# Adjustment of share of B replaced by Al to obtain a given density in BAs (zinc blende)

For BAs (zinc blende), the share of B replaced by Al is sought at which the density equals 4.2 g/cm³, with a tolerance of 0.1 g/cm³. The values are obtained from calculations with PET-OMat-S in UPET. Calculations can be performed only at the following settings: 0, 25, 50, 75 and 100 %.

The first run, at 75 %, gives 3.9 g/cm³.

The value falls short of the target, but one run gives no indication of the direction to take. A second run at 25 % gives 4.6 g/cm³.

A straight line fitted to the last two values meets the target at approximately 54 %. The run at 50 %, the setting closest to this estimate, returns 4.2 g/cm³.

The target is thereby reached within the tolerance, and the search closes after three runs.